**Crystals of space group P-3m1 screened by elastic constant C13**

Which of 11 crystals of space group P-3m1 has an elastic constant C13 of 32 GPa, within 5 GPa? Candidates are calculated one by one with PBE in the unnamed plane-wave code.

Earlier calculations give the mean nearest-neighbour distance of each candidate:

<table>
<tr><th>candidate</th><th>mean nearest-neighbour distance (Å)</th></tr>
<tr><td>Fe2Ni9Pt</td><td>2.4952</td></tr>
<tr><td>Mn2Pd</td><td>2.6900</td></tr>
<tr><td>La2Al3BiO9</td><td>2.0574</td></tr>
<tr><td>Cs4PtIrF12</td><td>2.2456</td></tr>
<tr><td>HfMoN2</td><td>2.2305</td></tr>
<tr><td>LuYAl2O6</td><td>1.9442</td></tr>
<tr><td>LaLuAl2O6</td><td>1.9558</td></tr>
<tr><td>Mn3CdTe4</td><td>2.8927</td></tr>
<tr><td>CdPb2Te2Se</td><td>3.0919</td></tr>
<tr><td>BaCaGa4P4</td><td>2.5868</td></tr>
<tr><td>Mg2SnSe3</td><td>2.8189</td></tr>
</table>

For crystals of space group P-3m1, a larger mean nearest-neighbour distance has mostly come with a lower elastic constant C13 in earlier results, and the choice uses this.

Mg2SnSe3 comes first, with an elastic constant C13 of 38 GPa. Too high. A crystal with a larger mean nearest-neighbour distance comes next: Mn3CdTe4, at 2.8927 Å. It gives 39 GPa. The result for Mn3CdTe4 moved away from the target, against the rule of thumb. Mean nearest-neighbour distance is not all that counts. To bring the value down, the next candidate has a larger mean nearest-neighbour distance: CdPb2Te2Se (3.0919 Å). It returns 33 GPa. The search ends here, after three runs. This crystal is the one sought.